**Search over biaxial strain in the (001) plane for a wanted density of Sr2ZrO4 (I4/mmm)**

The question addressed is which biaxial strain in the (001) plane gives Sr2ZrO4 (I4/mmm) a density of 4.78 g/cm³ to within 0.01 g/cm³. The answer comes from a series of rigid-ion Morse calculations in LAMMPS. Runs are possible only at the following settings: 0, +0.8, +1.6 and +2.4 %.

The search begins at 0 %, where the calculation gives 4.95 g/cm³.

The latest result is too high. The next setting is taken from the side indicated by the fact that stretching a crystal usually lowers its density, so the search proceeds to +0.8 %, where the value is 4.89 g/cm³.

Following a straight line through the previous two runs, the target should lie near +2.27 %. The nearest setting that can be used is +2.4 %, and it yields 4.78 g/cm³.

The result is within the tolerance, so the workflow accepts it and stops the search.